This search concerned the biaxial strain in the (001) plane needed for BaZr2PbO6 (P4/mmm) to reach a density of 7.395 g/cm³, within 0.010 g/cm³. The density was calculated with LDA, using SIESTA 5.4.2. Runs were possible at -1, -0.5, 0, +0.5 and +1 % and at no intermediate or further settings.

A first run was made at 0 % and gave 7.336 g/cm³.

Because stretching a crystal usually lowers its density, and the value obtained so far was too low, the appropriate next setting was −0.5 %. It gave 7.391 g/cm³. The search was therefore finished, having reached 7.395 g/cm³ within the tolerance.